## Selecting a crystal from single layers by its ionisation energy

I search 9 single layers for an ionisation energy of 6.721 eV, within 0.070 eV, calculating each candidate in turn with LAK in VASP. Before these calculations, I relaxed the crystal structures with LDA. The band gap of each candidate is known from earlier calculations and is listed below.

```json
[
  {"candidate": "Zr2PtSnS8", "band gap (eV)": 1.441},
  {"candidate": "SnSeS", "band gap (eV)": 1.563},
  {"candidate": "Zr2PtSnSe8", "band gap (eV)": 0.760},
  {"candidate": "GeSe", "band gap (eV)": 0.761},
  {"candidate": "GeS", "band gap (eV)": 0.844},
  {"candidate": "HfSeS", "band gap (eV)": 1.276},
  {"candidate": "ZrHf4S10", "band gap (eV)": 1.681},
  {"candidate": "GeSeS", "band gap (eV)": 0.461},
  {"candidate": "ZrSeS", "band gap (eV)": 1.096}
]
```

Earlier results for single layers show that those with a larger band gap mostly have a higher ionisation energy. I use this to choose the next candidate.

I start with ZrSeS, which gives 6.180 eV. Too low, so I move to a larger band gap and pick Zr2PtSnS8 (1.441 eV). The result is 6.721 eV. This is the crystal I was looking for, so the search ends here.